The study searches 11 crystals of space group C222 for one with a band gap of 1.33 eV, within 0.09 eV. We compute the band gap for one candidate after another, using PBEsol in the unnamed plane-wave code.

Previous calculations supply the formation energy for each candidate, listed here.

```
candidate	formation energy (eV/atom)
Sr2TiTaNi2As4	-0.78
Mg2CdHg2Te5	-0.46
ZnCd3As8	-0.04
Mn2TeSe	-0.12
HfSi3O8	-2.78
AuPdSn8	-0.22
Sn9Pb3O16	-1.22
Ge3Sn9O16	-1.50
ZrHfTi2O8	-3.29
TiNbSi3Ge	-0.60
TiVSi3Ge	-0.54
```

The choice follows a trend in earlier results for crystals of space group C222: a higher formation energy usually comes with a smaller band gap.

We begin with ZrHfTi2O8, which gives 2.26 eV. Too high. The next candidate, HfSi3O8, has a higher formation energy (−2.78 eV/atom) and yields 4.75 eV. Contrary to the rule of thumb, HfSi3O8 takes the value further from the target. The formation energy alone does not decide the outcome, and we continue. Since the value lies above the target, we choose a higher formation energy and calculate AuPdSn8 (−0.22 eV/atom), which gives 0.00 eV. A linear estimate from the last two results suggests a formation energy of about −0.94 eV/atom. Among those left, Sr2TiTaNi2As4 is closest with −0.78 eV/atom. Its result is 0.00 eV. Since the value lies below the target, we choose a lower formation energy and calculate Ge3Sn9O16 (−1.50 eV/atom), which gives 1.34 eV. That matches the target of 1.33 eV, and the search stops after five runs.